Calculations with SevenNet-l3i5 in SevenNet 0.13.0 determine the biaxial strain in the (001) plane that brings the density of Mg2SiSnN4 (I-4) to 4.218 g/cm³ within 0.007 g/cm³. Only the settings -3, -2, -1 and 0 % are available for runs.

First run at 0 % gives 4.166 g/cm³.

-1 % comes next, because the value is too low and stretching a crystal usually lowers its density. It yields 4.199 g/cm³.

By a straight line through the last two runs, the target lies at about -1.6 %. Run at -2 %, the nearest available: 4.235 g/cm³.

Search ended without a match. Results for the adjacent settings -2 % and -1 % enclose 4.218 g/cm³ but are outside tolerance. -2 % comes closest with 4.235 g/cm³, and a straight line between the two crosses the target near -1.5 %.